This section searches for the strain along [001] under uniaxial stress that brings the volume per atom of GaInAg2S4 (I-4) to 23.53 Å³, to within 0.01 Å³, using PET-OMat-S calculations in UPET. Runs are possible at -2.4, -1.6, -0.8 and 0 %, and not at any setting in between.

The search starts at 0 %, with a result of 23.64 Å³.

Here the value is too high, and stretching a crystal usually gives it more volume. This points to −0.8 % as the next setting, which yields 23.61 Å³.

Drawing a straight line through the two latest points puts the target at roughly −2.93 %. At −2.4 %, the nearest available setting, the result is 23.53 Å³.

This meets the target of 23.53 Å³ within the tolerance, and no further runs are needed.